The task: find the share of S replaced by Se at which Na2S (antifluorite) has a mean nearest-neighbour distance of 2.850 Å, give or take 0.006 Å. Each trial is a PBEsol calculation run in VASP 6.6.1. Keep in mind that results can be obtained for 0, 25, 50, 75 and 100 % only, so those are the settings we can check.

We start at 100 %. The result is 2.928 Å.

We began at one end of the range and got a value above the target. The search can only continue in one direction now. Trying 75 % gives 2.869 Å.

Still short of the target after a step in the right direction. We try 50 %, further on, and get 2.851 Å.

This meets the target of 2.850 Å within the tolerance, which took three runs in all.